For TlBiSe2 (R-3m), which share of Se replaced by Te brings the mean nearest-neighbour distance to 3.084 Å, within 0.009 Å? Each trial is a PBEsol calculation in VASP 6.6.1. The available settings are 0, 25, 50, 75 and 100 %. There are no runs at any other setting.

First run, at 25 %: 3.019 Å. Too low, and one run alone gives no direction. At 50 % the result is 3.056 Å. A straight line through the last two runs reaches the target at about 69 %. The nearest available setting is 75 %, which gives 3.089 Å. That meets the target of 3.084 Å within the tolerance, which ends the search.

For reference, the runs just described, in the order they were carried out:

```
share replaced (%)  mean nearest-neighbour distance (Å)
25                                                3.019
50                                                3.056
75                                                3.089
```